The question here is the strain along [100] under uniaxial stress at which Ag4SbAs (P4mm) attains a transverse strain of −0.6 %, within 0.1 %, and it is answered by calculations with PET-OMat-S in UPET 0.3.1. Runs could be performed at -3, -1.5, +1.5 and +3 % and at no other settings.

A first calculation at −1.5 % gives 0.6 %. Here the value was too high, and a crystal that is stretched in one direction usually shrinks across it. The next setting chosen on that basis was +1.5 %, giving −0.6 %. That result is within the tolerance, and no further runs were needed.